At which pressure does TiCu (P4/nmm) have a mean nearest-neighbour distance of 2.5329 Å, to within 0.0040 Å? Calculations with PET-MAD-S 1.6 in UPET 0.3.1 are used to answer this. The available settings are 0, 4, 8 and 16 GPa, and runs at settings in between are not possible.

A first run at 0 GPa comes out at 2.5824 Å. The value so far is too high. Because pressure usually brings the atoms closer together, the next run uses 4 GPa, which gives 2.5572 Å. The linear estimate through the last two points is about 7.9 GPa. At 8 GPa, the nearest setting available, the result is 2.5348 Å. The search is complete after three runs, since the value meets the tolerance.